Target: a volume per atom of 21.75 Å³ for Zn2SeS (P3m1), within 0.05 Å³. Setting varied: biaxial strain in the (0001) plane. Method: r2SCAN in VASP 6.6.1. Values are available at 0, +1, +2 and +3 %. Other settings have no entries.

The first run, at 0 %, gives 21.15 Å³. Because stretching a crystal usually gives it more volume, a value that is too low calls for a move to +2 %. The run with +2 % gives 21.75 Å³. The target is met within the tolerance. The search ends after two runs.